**Adjusting the biaxial strain in the (001) plane to bring Ba2TiSnO6 (P4/mmm) to a target in-plane stress**

Aim: find the biaxial strain in the (001) plane at which Ba2TiSnO6 (P4/mmm) has an in-plane stress of −5.31 GPa (tolerance 0.50 GPa). Method: PBE, run in the unnamed code. Possible settings for the runs: -1.6, -0.8, +0.8 and +1.6 % only.

Run 1, at +0.8 %, gives 2.26 GPa. As the value is too high and more stretching needs more tensile stress, the search moves to −1.6 %. This gives −5.15 GPa. The run at −1.6 %, with −5.15 GPa, is close enough to −5.31 GPa. Total: two runs.